Which of 13 crystals that contain nitrogen has a shear modulus of 109.4 GPa, within 6.0 GPa? Calculations with PBEsol in GPAW 26.7.0 are run for one candidate at a time.

Previous calculations have determined the formation energy of all candidates. The table gives these results.

```
candidate          formation energy (eV/atom)
MgSnN2 (P3m1)                          −0.327
Al3AsPN (P3m1)                         −0.477
GaN (zinc blende)                      −0.524
NaSnN (P6_3mc)                         −0.165
Ti2N2O (I4/mmm)                        −2.005
ZrHfCN (P4/mmm)                        −1.494
ZrHfN2 (R-3m)                          −1.936
Al2InAs2N (I-4m2)                      −0.338
Al2PN (R3m)                            −0.667
ZrCdN2 (R-3m)                          −0.816
ScInN2 (R-3m)                          −0.924
Sc3HfN4 (Pm-3m)                        −2.111
InN (zinc blende)                      −0.001
```

For crystals that contain nitrogen, the shear modulus has mostly decreased as the formation energy increased in earlier results. The choice of the next candidate follows this pattern.

For the first candidate, Al2PN, the shear modulus is 43.2 GPa. The result is below the target. Moving to a lower formation energy leads to ZrHfCN, whose formation energy is −1.494 eV/atom. The calculation gives 195.6 GPa. A straight line through the last two results puts the target at a formation energy of about −1.026 eV/atom. Of the remaining candidates, ScInN2 comes nearest, with −0.924 eV/atom. It gives 111.9 GPa. It meets the target of 109.4 GPa within the tolerance. The search ends after three runs.